The task was to determine at which biaxial strain in the (0001) plane CdCN2 (R-3m) has a strain normal to the plane of -0.633 % to within 0.060 %. I answered it with PBEsol runs in the unnamed plane-wave code. I can only run calculations at the following settings: -1, -0.5, +0.5 and +1 %.

I started at +0.5 % and obtained -0.305 %.

The value so far is too high. Since a crystal that is stretched in a plane usually gets thinner across it, I moved to +1 %, which gave -0.607 %.

The result lies within the tolerance of the target, so no further runs are needed.